# Strain along [010] under uniaxial stress at which GaIn2Te2Se (Immm) attains the wanted density

Sought is the strain along [010] under uniaxial stress at which GaIn2Te2Se (Immm) has a density of 6.352 g/cm³, within 0.010 g/cm³. Calculations with PET-MAD-S 1.6 in UPET are used. Runs are restricted to -3, -1.5, 0, +1.5 and +3 %, and no other settings can be used.

A first run is made at 0 %, giving 6.476 g/cm³. It is known that stretching a crystal usually lowers its density. With the current value too high, +1.5 % was therefore chosen next, and 6.413 g/cm³ was obtained. The linear estimate based on the last two runs is +3.0 %. Taking the nearest available setting, +3 %, yields 6.348 g/cm³. This is within the tolerance, and the search ends.